Target: a volume per atom of 21.182 Å³ for SiGe (wurtzite), within 0.030 Å³. Calculations with vdW-DF-C09 in SIESTA search over strain along [11-20] under uniaxial stress. The search is limited to runs at -4.5, -3, -1.5 and 0 %.

A first calculation at -3 % yields 21.375 Å³.

Because stretching a crystal usually gives it more volume, a value that is too high points to -4.5 %. That setting gives 21.163 Å³.

That is close enough to 21.182 Å³, within tolerance, so no further run is made.

Between runs, interpolation places exactly 21.182 Å³ near -4.37 %.